The question here is at which biaxial strain in its plane the maximum zone-centre phonon frequency without LO shift of BiSbTe3 (single layer) reaches 164 cm⁻¹, within 1 cm⁻¹. I answer it with calculations using PBEsol in VASP. The calculations can be set up at -3, -1.5, 0, +1.5 and +3 %, and at no other settings.

The run at 0 % comes out at 171 cm⁻¹. That is too high. With one run it is not yet clear which way to go, so a second run is made at −1.5 %. It gives 177 cm⁻¹.

Linearly, the last two runs point to about +1.8 %. The run at +1.5 %, as close as the settings allow, gives 164 cm⁻¹. With this result inside the tolerance, the search is complete after three runs.

For reference, here are all of these runs in the order they were carried out.

| strain (%) | max. phonon at Γ, no LO shift (cm⁻¹) |
|---|---|
| 0 | 171 |
| −1.5 | 177 |
| 1.5 | 164 |